This section looks for a lattice parameter a of 3.5501 Å, to within 0.0300 Å, among 11 crystals of space group R3m that contain arsenic. The lattice parameter a of each candidate is computed separately with WC in GPAW. Each candidate's mean atomic mass is known beforehand and is given here.

```
candidate	mean atomic mass (u)
AlBSbAs	59
Cd2AsCl	84
Al2AsP	40
AlGaSbAs	73
GaAlAs2	62
SrAsH	55
Ga2AsP	61
AlInSbAs	85
Zn2AsI	83
B2SbAs	55
GaInAs2	84
```

For crystals of space group R3m that contain arsenic, earlier results indicate that the lattice parameter a is mostly larger where the mean atomic mass is higher. The choice of candidates follows this. For the first candidate, AlBSbAs, the lattice parameter a comes out as 3.7801 Å. Above the target, the search moves to a lower mean atomic mass and takes B2SbAs (55 u). This gives 3.5390 Å. This crystal meets the target of 3.5501 Å within the tolerance, and the search stops.